Which of 11 crystals that contain phosphorus has a density of states near the Fermi level of 0.143 states/eV per atom, within 0.020 states/eV per atom? I calculated the density of states near the Fermi level with revPBE in FLEUR MaX-R8.1, one candidate at a time. The structures themselves come from an earlier relaxation with PBE. The table gives the mean atomic mass of each candidate, which I knew beforehand:

```
candidate  structure  mean atomic mass (u)
MoP          WC type                    63
LaFe2P2       I4/mmm                    63
InP        rock salt                    73
TaP          WC type                   106
InCd2P          Cmcm                    93
TaP        NiAs type                   106
NbP        rock salt                    62
LaNi2P2       I4/mmm                    64
LaPd2P2       I4/mmm                    83
TaNb2P3        P-3m1                    77
InP        NiAs type                    73
```

For crystals that contain phosphorus, earlier results show a clear tendency: a higher mean atomic mass mostly comes with a lower density of states near the Fermi level. I let this guide the choice.

The first candidate is LaNi2P2, and its density of states near the Fermi level comes out as 0.390 states/eV per atom.

The value is too high, so the next candidate has a higher mean atomic mass: LaPd2P2, at 83 u, giving 0.312 states/eV per atom.

That is too high, so next comes a crystal with a higher mean atomic mass: TaP (WC type), with 106 u. It gives 0.150 states/eV per atom.

So this is the crystal the search was meant to find.